K2NaGaAs2 (Ibam): band gap against biaxial strain in the (001) plane

The task is to find the biaxial strain in the (001) plane for which the band gap of K2NaGaAs2 (Ibam) equals 1.378 eV, allowing 0.007 eV. Runs are done with SCAN in VASP. The crystal structures used here come from relaxations done with PBEsol. Calculations are limited to the settings -3, -2, -1 and 0 %.

At 0 % the result is 1.332 eV.
A value below the target at the end of the range leaves only one direction open. The run with -2 % comes next and gives 1.431 eV.
A straight line through the last two runs reaches the target at about -0.9 %. Nearest available setting is -1 %, which gives 1.383 eV.
This is close enough to 1.378 eV, so the search ends here, after three runs.

Summary of the runs above, earliest first.

| strain (%) | band gap (eV) |
|---|---|
| 0 | 1.332 |
| -2 | 1.431 |
| -1 | 1.383 |